The question here concerns TiSi2 (Fddd): what share of Si replaced by Ga brings its lattice parameter c to 8.5259 Å, give or take 0.0030 Å? Calculations with PBEsol, carried out in VASP 6.6.1, provide the answer. A run is possible at each of 0, 4.17, 6.25 and 25 %, and these are the only settings we can use.

At 0 %, the initial run gives a value of 8.5071 Å. The first run already used a setting at one end of the available range, and its value came out too low. Only settings on one side of it are therefore left to try, so the search moves on to 6.25 %, which gives 8.5317 Å. A straight line through the last two runs reaches the target at about 4.8 %. The nearest available setting is 4.17 %, and there the result is 8.5253 Å. Since this is within the tolerance, no further runs are needed, and the search ends after three runs.